**Search among crystals of two elements for a given minimum direct gap**

Search among 10 crystals of two elements for a minimum direct gap of 2.17 eV, tolerance 0.10 eV. Each candidate run separately with r2SCAN+rVV10 in VASP.

Known mean atomic mass for each candidate:

| candidate | structure | mean atomic mass (u) |
|---|---|---|
| SnTe | Pnma | 123.16 |
| Sb2Se3 | P-3m1 | 96.09 |
| InSe | P-6m2 | 96.90 |
| GaN | zinc blende | 41.87 |
| SnO | wurtzite | 67.35 |
| Li2O | antifluorite | 9.96 |
| CdCl2 | Ibam | 61.10 |
| Bi2O3 | Fd-3m | 93.19 |
| CuBr | zinc blende | 71.72 |
| PdSe2 | P2_1/c | 88.12 |

For crystals of two elements, a higher mean atomic mass mostly goes with a smaller minimum direct gap. That is from earlier results. We use it to pick the next candidate.

SnO first. Result: 1.46 eV. Under target, so lower mean atomic mass next. Candidate GaN, mean atomic mass 41.87 u. Result: 2.13 eV. The crystal we looked for is found. The search ends.